# Finding a match in mean nearest-neighbour distance among crystals that contain tungsten

The question is which of 13 crystals that contain tungsten has a mean nearest-neighbour distance of 2.07 Å, within 0.04 Å. I calculated the mean nearest-neighbour distance with PET-OMAD-S in UPET, one candidate at a time. These are the candidates, along with their mean atomic mass, which is already known:

```
candidate      structure  mean atomic mass (u)
ZnPdW6            P4/mmm                 159.4
CoW2B2              Immm                  89.6
SrCa3Zn2W2O12         P1                  44.9
ScTi6W             P-6m2                  64.5
Ti3WSi5Ge3            P2                  57.1
TaVWC3              P3m1                  75.3
ZrNbWC3             P3m1                  67.3
WMoN2               Imm2                  77.0
Zn6WO8             Fm-3m                  46.9
CaZnW2O8              P2                  50.1
CrWO6             P4/mbm                  41.5
TiWGe              P-62m                 101.4
TaWN                P3m1                 126.3
```

Looking at earlier results for crystals that contain tungsten, those with a higher mean atomic mass tend to have a larger mean nearest-neighbour distance. I used that to pick candidates. Starting with ScTi6W, the calculated mean nearest-neighbour distance is 2.85 Å. Too high. Moving to a lower mean atomic mass, the next candidate is CrWO6 (41.5 u), which gives 1.84 Å. The linear estimate from the last two results is a mean atomic mass of about 46.7 u. Zn6WO8 comes closest among those left, with 46.9 u, and gives 2.08 Å. It's within the tolerance, so this is the one. Total: three runs.